### Screening crystals that contain nitrogen by minimum direct gap

9 crystals that contain nitrogen are candidates. Target minimum direct gap: 2.3 eV, within 0.1 eV. Each is calculated in turn with r2SCAN in VASP 6.6.1. Relaxation of the structures was done earlier, with PBE.

Mean atomic mass is known for all candidates and listed here:

| candidate | structure | mean atomic mass (u) |
|---|---|---|
| YScAl2N4 | Cmmm | 30.5 |
| ScGaN2 | Cm | 35.7 |
| ScInN2 | P4/mmm | 46.9 |
| Hf3Si3N8 | R3 | 52.3 |
| Ge3N4 | Fd-3m | 39.1 |
| AlIn5N6 | P3m1 | 57.1 |
| GaAlN2 | Pmc2_1 | 31.2 |
| Si3N4 | I-43d | 20.0 |
| YAl2InN4 | P3m1 | 39.2 |

Among crystals that contain nitrogen, a higher mean atomic mass has mostly gone with a smaller minimum direct gap in earlier results. The choice follows this.

1. The first candidate, YAl2InN4, gives 1.8 eV.
2. The value lies below the target, and a candidate with a lower mean atomic mass is taken: ScGaN2 (35.7 u), which gives 3.2 eV.
3. Linear estimate from the last two results: mean atomic mass about 38.0 u. Closest remaining is Ge3N4, at 39.1 u, giving 2.3 eV.

This is the crystal sought, found after three runs.